### NiSi2 (fluorite): setting the Fermi velocity by varying the pressure

At which pressure does the Fermi velocity of NiSi2 (fluorite) come to 6.66 ×10⁵ m/s, within 0.01 ×10⁵ m/s? This was determined from revPBE calculations in FLEUR MaX-R8.1. All structures were relaxed with PBE before these calculations were carried out. Calculations can be carried out at 0, 1.5, 3 and 4.5 GPa only.

The initial run was done at 0 GPa and yields 6.79 ×10⁵ m/s. A result that is too high at the edge of the range leaves only one direction open. Accordingly, 1.5 GPa was chosen next, giving 6.73 ×10⁵ m/s.

A linear estimate from the last two runs puts the target at about 3.3 GPa. The closest setting available, 3 GPa, was used and gives 6.66 ×10⁵ m/s. With this, the tolerance is satisfied and the search was stopped.